# Matching the bulk modulus to a target across crystals of space group R32

Which of 8 crystals of space group R32 has a bulk modulus of 186.3 GPa, within 5.0 GPa? The bulk modulus is calculated with PBEsol in the unnamed plane-wave code, one candidate at a time. Previous calculations provide the volume per atom for each candidate, shown in the table.

| candidate | volume per atom (Å³) |
|---|---|
| InFeO3 | 11.4 |
| GaFeO3 | 9.9 |
| CrBiO3 | 12.6 |
| GaInO3 | 11.2 |
| BaSr2Pt3Sb3 | 27.1 |
| InPd5 | 15.3 |
| AlFeO3 | 9.3 |
| GaInSe3 | 23.3 |

The volume per atom serves as a guide here, since earlier results for crystals of space group R32 show that a larger volume per atom mostly comes with a lower bulk modulus. First run: GaInSe3, giving 68.4 GPa. Since that is too low, AlFeO3, with a smaller volume per atom of 9.3 Å³, is next. Result: 211.0 GPa. Linear estimate: volume per atom ≈ 11.7 Å³. Closest remaining candidate: InFeO3, at 11.4 Å³. Result: 180.3 GPa. A straight line through the last two results puts the target at a volume per atom of about 11.0 Å³. Nearest among the rest is GaInO3 (11.2 Å³), which gives 189.8 GPa. This crystal is the one sought, and the search ends here.